Search over share of Ge replaced by Sn for a chosen shear modulus of Ge (diamond)

A shear modulus of 31.1 GPa, within 1.0 GPa, is targeted for Ge (diamond) by varying the share of Ge replaced by Sn. All runs were made in VASP 6.6.1 with PBEsol. Runs can only be performed at the following settings: 0, 37.5, 50, 87.5 and 100 %.

The first run, at 37.5 %, gives 33.6 GPa. Because the value lies above the target and the direction is unknown after one run, a run at 87.5 % followed. It gives 23.2 GPa. A linear estimate from the last two runs puts the target at about 50 %. The closest setting available, 50 %, was used and gives 30.9 GPa. With this, the tolerance is satisfied and the search was stopped.